### Finding the biaxial strain in the (001) plane that gives TaMoSi3Ge (Amm2) a chosen in-plane stress

Runs with PBEsol in VASP 6.6.1 are used to find the biaxial strain in the (001) plane that brings the in-plane stress of TaMoSi3Ge (Amm2) to 3.00 GPa, within 0.60 GPa. Calculations are available only at -1.5, -0.75, +0.75 and +1.5 %.

At -0.75 %, the first run gives -3.29 GPa.

The value so far is too low. Since more stretching needs more tensile stress, the next setting is +1.5 %, which gives 6.05 GPa.

By a straight line through the last two points the target lies at about +0.77 %. The run at +0.75 %, nearest to it, gives 3.11 GPa.

The result is within the tolerance, and no further run is needed.

The following table gives every run in the sequence in which it was carried out.

```
strain (%),in-plane stress (GPa)
-0.75,-3.29
1.5,6.05
0.75,3.11
```